## Finding the strain along [010] under uniaxial stress that gives MgZn3O4 (Amm2) a target volume per atom

The volume per atom of MgZn3O4 (Amm2) should come to 12.31 Å³, within 0.01 Å³. I search over the strain along [010] under uniaxial stress, with PET-OMat-S in UPET. Only -2.4, -1.6, -0.8 and 0 % can be computed, so I stay with those.

Starting point -1.6 %. Result: 12.28 Å³. Current result: too low. Because stretching a crystal usually gives it more volume, the next setting is 0 %. It gives 12.35 Å³. Drawing a straight line through the last two results, I expect the target at about -0.91 %. At -0.8 %, the nearest setting, the result is 12.32 Å³. That is within the tolerance, so I stop here.